Searching crystals that contain strontium for a target maximum zone-centre phonon frequency without LO shift

We search 15 crystals that contain strontium for a maximum zone-centre phonon frequency without LO shift of 746.2 cm⁻¹ within 30.0 cm⁻¹, calculating each candidate separately with PBEsol in the unnamed plane-wave code. From earlier calculations, the mean nearest-neighbour distance of every candidate is known:

```
candidate,mean nearest-neighbour distance (Å)
Sr2ScRuO6 (Fm-3m),2.1145
Sr2Au2SeSF2 (P4mm),2.5818
Sr2AgPt (R3m),2.9344
SrO2 (Cmcm),1.8171
Sr2ScNbO6 (P4/mmm),2.1252
Sr3V2O8 (R-3m),1.8784
SrHfTi2O6 (P4/mmm),2.0532
SrSO3 (P2_1/m),1.7530
SrMnF6 (Fm-3m),1.8780
SrCaO2 (P-3m1),2.4592
BaSrZr2O6 (I-42m),2.2091
Ba2SrCaAg4Bi4 (C2/m),3.0251
SrZrO3 (R-3c),2.1694
Sr3Si2As4 (C2/c),2.6032
SrTiO3 (Amm2),2.0636
```

This trend holds for crystals that contain strontium in earlier results: as the mean nearest-neighbour distance gets larger, the maximum zone-centre phonon frequency without LO shift mostly gets lower. It guides which candidate comes next. The first candidate is SrSO3, with a maximum zone-centre phonon frequency without LO shift of 953.9 cm⁻¹. Too high, so we choose SrHfTi2O6, whose mean nearest-neighbour distance is larger at 2.0532 Å. Its result is 846.7 cm⁻¹. A straight line through the last two results puts the target at a mean nearest-neighbour distance of about 2.3346 Å. Among the remaining candidates, SrCaO2 comes nearest (2.4592 Å), and it gives 512.1 cm⁻¹. A linear estimate through the last two results gives a mean nearest-neighbour distance of about 2.1751 Å for the target. SrZrO3, at 2.1694 Å, comes closest among those left and yields 791.1 cm⁻¹. The last two results, joined by a straight line, point to a mean nearest-neighbour distance of about 2.2160 Å. Of the candidates left, BaSrZr2O6 lies closest with 2.2091 Å. It gives 785.8 cm⁻¹. The results so far and the search rule suggest that the wanted crystal should have a mean nearest-neighbour distance between 2.2091 Å and 2.4592 Å. No untried candidate falls in this range, so the search stops here. Across five runs, the closest value is 785.8 cm⁻¹, for BaSrZr2O6.